Density of AlCu3 (Fm-3m) as a function of pressure

The question considered here is at which pressure the density of AlCu3 (Fm-3m) reaches 7.55 g/cm³, to within 0.04 g/cm³. It is answered by calculations with PBEsol in the unnamed code. Calculations can be performed only at the following settings: 0, 5, 10, 15 and 20 GPa.

The first run, at 15 GPa, gives 8.18 g/cm³.

The next run uses 5 GPa and gives 7.77 g/cm³. This setting was chosen because the value so far was too high, and pressure raises the density.

Drawing a straight line through the two most recent results, one expects the target at roughly −0.4 GPa. At 0 GPa, the nearest setting to this, the value is 7.54 g/cm³.

The deviation from the target is within the tolerance, and the search ends here.